### Target ionisation energy among films that contain indium

We screen 14 films that contain indium for an ionisation energy of 8.7 eV, within 0.1 eV, calculating one candidate after another with HSE06@PBE in GPAW 26.7.0. Before the calculations, each structure was relaxed with PBE. Earlier calculations give the band gap of each candidate, listed below.

```
candidate             crystal structure                     film  band gap (eV)
LiInTe2(110)                      I-42d                    9.2 Å            2.4
GaInAsP(010)                         Cm                    8.2 Å            1.9
In2Se3(110)                        Imm2                    3.9 Å            2.5
In2AsP(110)                           –   8 Å, As at the surface            1.6
AlGa2InO6(100)                        –  12 Å, In at the surface            3.8
AlInAsP(11-20)                      R3m                   10.3 Å            1.5
Ga5In10As11P4(11-20)                  –   11 Å, P at the surface            1.2
AlGaIn2P4(11-20)                   P3m1                    6.1 Å            1.8
In2Si2O7(110)                      C2/m                   10.5 Å            3.9
Ga2InAsP2(100)                     Imm2                    4.0 Å            2.5
In2SbAs(10-10)                        –   8 Å, Sb at the surface            0.7
GaInP2(100)                      Pmn2_1                    6.1 Å            1.8
AlInAs2(11-20)                      R3m                    8.4 Å            1.8
AlIn2As2P(010)                       Cm                    4.2 Å            2.5
```

For films that contain indium, earlier results show band gaps and ionisation energies rising together in most cases, and the choice of candidates follows this. Ga5In10As11P4(11-20) comes first and gives 5.4 eV. Too low, so we move to a larger band gap: In2Si2O7(110), with 3.9 eV, gives 8.7 eV. The result is within tolerance, and the search ends with this crystal after two runs.